## Tuning the volume per atom of ZnCu2GeSe4 (I-42m) by biaxial strain in the (100) plane

At which biaxial strain in the (100) plane does the volume per atom of ZnCu2GeSe4 (I-42m) come to 21.23 Å³, within 0.02 Å³? Calculations with PBEsol in the unnamed code are used to answer this. The available settings are limited to -1, 0, +1 and +2 %.

At 0 %, the first calculation gives 21.40 Å³.

The value so far is too high. Since stretching a crystal usually gives it more volume, the next setting is −1 %, which gives 21.23 Å³. This meets the target within the tolerance. The search ends after two runs.